The aim was to find which of 13 crystals that contain lead had a formation energy of −2.65 eV/atom, within 0.10 eV/atom. The formation energy was calculated for one candidate at a time with SevenNet-l3i5 in SevenNet 0.13.0. Earlier calculations had already given the mean nearest-neighbour distance for every candidate. These values are shown in the table.

```json
[
  {"candidate": "SiPb3O (Pm-3m)", "mean nearest-neighbour distance (Å)": 2.74},
  {"candidate": "HfTi2Pb3S9 (Cmmm)", "mean nearest-neighbour distance (Å)": 2.50},
  {"candidate": "GeSnPb2 (P3m1)", "mean nearest-neighbour distance (Å)": 2.81},
  {"candidate": "Ba2Ti4SnPbO12 (Amm2)", "mean nearest-neighbour distance (Å)": 2.01},
  {"candidate": "Hf2Sn2Pb3C3 (R3m)", "mean nearest-neighbour distance (Å)": 2.41},
  {"candidate": "Sc2ZrPbO6 (I-42m)", "mean nearest-neighbour distance (Å)": 2.16},
  {"candidate": "MgNb2Pb3O9 (P-3m1)", "mean nearest-neighbour distance (Å)": 2.14},
  {"candidate": "TiNbPb2O6 (R3m)", "mean nearest-neighbour distance (Å)": 2.12},
  {"candidate": "Pb2SeS (C2/m)", "mean nearest-neighbour distance (Å)": 3.04},
  {"candidate": "Zr2HfPb3O9 (Cmmm)", "mean nearest-neighbour distance (Å)": 2.21},
  {"candidate": "SiPb (CsCl type)", "mean nearest-neighbour distance (Å)": 3.15},
  {"candidate": "TiPbN2 (R-3m)", "mean nearest-neighbour distance (Å)": 2.27},
  {"candidate": "Ge3PbTe2SeS (Pmm2)", "mean nearest-neighbour distance (Å)": 2.77}
]
```

Earlier data on crystals that contain lead linked a larger mean nearest-neighbour distance with a higher formation energy in most cases. This relation, limited to crystals that contain lead, directed the search.

First, SiPb3O was calculated. Its formation energy came out as 0.03 eV/atom. Too high. A smaller mean nearest-neighbour distance was sought, and Ba2Ti4SnPbO12, at 2.01 Å, gave −2.71 eV/atom. With this result inside the tolerance, the crystal was identified and no further candidates were examined. The search used two runs.